The aim is to find, among 11 crystals that contain germanium, one with an effective electron mass of 0.17 mₑ, within 0.01 mₑ. Candidates are calculated one after another with LDA in GPAW. The crystal structures were relaxed beforehand with rev-vdW-DF2.

Previous calculations provide the minimum direct gap for all candidates:

```
candidate    structure  minimum direct gap (eV)
InGe2BiS5         P3m1                      0.7
ZnGe2Sn3O6        P4mm                      1.3
ZnGeO2            P4mm                      2.0
Ge5Sn3Se5S3         Pm                      0.7
Ge4Te3S             Pm                      0.4
ZnGeO2          Cmc2_1                      2.0
GeSnO2          P4/nmm                      0.7
Y2Ge2Te5         P-3m1                      0.9
Sc2GeSb2Se7      P-3m1                      0.4
GeSnO2            P4mm                      1.9
GePbO2            P4mm                      1.8
```

Previous results for crystals that contain germanium suggest a link: a larger minimum direct gap mostly comes with a larger effective electron mass. The choice of candidates follows this.

GeSnO2 (P4/nmm) is calculated first. The result is 0.29 mₑ. The result is above the target. A crystal with a smaller minimum direct gap is next, Ge4Te3S at 0.4 eV, and it gives 0.17 mₑ. That matches the target of 0.17 mₑ, so this is the crystal sought. The search stops here.